### Worked example: the strain along [0001] under uniaxial stress at which Zn2TeSe (R3m) reaches a given band gap

We wish to know the strain along [0001] under uniaxial stress at which the band gap of Zn2TeSe (R3m) comes to 1.22 eV, give or take 0.01 eV. Calculations with HSE06@PBE, carried out in GPAW, will settle the question. The crystal structures had been relaxed beforehand with r2SCAN. It should be borne in mind that the computations are limited to 0, +1, +2 and +3 %.

At 0 % the calculation gives 1.36 eV. The opening run, at an extreme setting, gave too high a value. That leaves settings on a single side. Next is +1 %, with a result of 1.33 eV. The direction was correct but the distance too small, so +2 % comes next, giving 1.28 eV. A linear estimate from the last two runs puts the target at roughly +3.2 %. The nearest setting we can use is +3 %, and there the result is 1.22 eV. The value is now close enough to 1.22 eV, and no further runs are needed.